At which biaxial strain in the (001) plane does the volume per atom of MgV3Cu3Pd (P4mm) reach 13.41 Å³, within 0.02 Å³? This is answered by calculations with PBEsol in VASP. For this question, the available settings are -2.4, -1.2, 0, +1.2 and +2.4 % only.

Starting at +1.2 %, the calculation gives 13.34 Å³.
The value so far is too low. Since stretching a crystal usually gives it more volume, the next setting is +2.4 %, which gives 13.42 Å³.
This is within the tolerance, so the search ends.
By interpolation, 13.41 Å³ itself corresponds to about +2.25 %.